Here we search for the pressure that gives GaB3P2N2 (Amm2) a mean nearest-neighbour distance of 1.7598 Å, within 0.0004 Å, using PBEsol in VASP. The choice is limited to 0, 1.5, 3 and 4.5 GPa, the only settings at which runs can be made.

We start at 0 GPa and get 1.7685 Å.

The current value is too high. Since pressure usually brings the atoms closer together, we choose 1.5 GPa, and the result is 1.7658 Å.

A linear estimate from the last two runs points to about 4.8 GPa, so we run at 4.5 GPa, the closest setting, and get 1.7600 Å.

This is within the tolerance, so the search stops here.